At which strain along [100] under uniaxial stress does the minimum direct gap of AlH3 (Pnnm) come to 3.51 eV, within 0.01 eV? We settle this by calculations with RPBE in GPAW. Calculations are available only at the following settings: -1, 0, +1 and +2 %.

The first run, at 0 %, gives 3.47 eV. The value is too low, and the direction to move is not yet known, so a second run follows at +2 %. It yields 3.41 eV. From a linear estimate based on the last two runs, the target should be reached near −1.3 %. The closest setting we can use is −1 %, and it yields 3.51 eV. The result lies within the tolerance of the target value, so no further runs are needed.